This search covers 13 crystals of three elements. We seek a transverse speed of sound of 0.96 km/s within 0.10 km/s. Each candidate is calculated in turn with PBEsol in SIESTA 5.4.2.

Earlier calculations provide the following values of mean nearest-neighbour distance.

```
candidate,structure,mean nearest-neighbour distance (Å)
HfPbO3,cubic perovskite,2.23
In2AuSn2,I4mm,3.11
CdSnAs2,P-4m2,2.64
Sc3TlC,Pm-3m,2.44
Nb6AuPt,Pm-3,2.63
Re3MoO12,Im-3m,1.87
HfMoN2,P-3m1,2.21
Sr4SeS3,Pm-3m,3.02
Ga2SiS,I-42d,2.40
Na2PdAs2,Cmcm,2.73
LaMg2Ag,Heusler,3.10
Cu2BrCl,R-3m,2.55
Cd3SnS4,Pm-3m,2.75
```

In earlier results for crystals of three elements, a lower transverse speed of sound mostly comes with a larger mean nearest-neighbour distance. Candidates are chosen with this in mind.

We start with Re3MoO12. It gives 4.45 km/s. Too high, so a crystal with a larger mean nearest-neighbour distance is tried: LaMg2Ag, at 3.10 Å, which gives 1.88 km/s. This is too high, so a crystal with a larger mean nearest-neighbour distance is next: In2AuSn2, with 3.11 Å. It gives 0.92 km/s. It meets the target within the tolerance. The search ends after three runs.